This search looked for the biaxial strain in the (001) plane at which SiGe3Sn2N8 (C2) had a band gap of 0.866 eV, within 0.030 eV. All runs used PBE+D3 in CP2K 2026.2. All structures used here had first been relaxed with PBE. Calculations were possible only at 0, +1.2, +2.4 and +3.6 %, so the search was restricted to these settings.

A first run was made at 0 %. It gave 1.169 eV.

The first result, obtained at the end of the available range, was too high. Only one direction was left to search, and +1.2 % was tried next. It gave 1.053 eV.

From the last two runs, a linear estimate placed the target near +3.1 %. We used the closest available setting, +3.6 %, and obtained 0.660 eV.

Drawing a straight line through the last two results gave about +2.3 % for the target. The run at +2.4 %, the nearest possible setting, gave 0.872 eV.

This met the requirement, and no further runs were made.